Searching crystals that contain silicon for a target band gap

The task is to identify which of 15 crystals that contain silicon reaches a band gap of 0.93 eV within 0.09 eV. Calculations with GFN1-xTB in tblite treat one candidate at a time. Structural relaxation preceded these calculations and was performed with PBEsol. The table below lists each candidate together with its mean atomic mass, which is known beforehand.

```
candidate     structure  mean atomic mass (u)
Si5GeN8              Pm                  23.2
Si5Ge6Sn           P3m1                  57.9
Si3Ge3C2           Pmm2                  40.8
Si5Ge6C            P3m1                  49.0
Si7Ge3SnC5           Pm                  37.1
ZrSi4C5            P3m1                  26.4
Si5Ge6Sn             Cm                  57.9
TiSi5C6            P3m1                  21.7
Si4SnC5            P3m1                  29.1
ZrSi3C4            P3m1                  27.9
Si4PbC5            P3m1                  38.0
SiC         zinc blende                  20.0
Si13Ge               Cm                  31.3
Si6GeC7             R3m                  23.2
Si5SnC4              Cm                  30.7
```

Within crystals that contain silicon, earlier results link a higher mean atomic mass to a smaller value of band gap in most cases. The candidates are chosen accordingly.

First, Si13Ge is calculated, giving a band gap of 0.38 eV. This result is too low, so the next candidate has a lower mean atomic mass: ZrSi3C4, with 27.9 u. It gives 0.97 eV. The crystal therefore meets the requirement, and no further candidate is examined.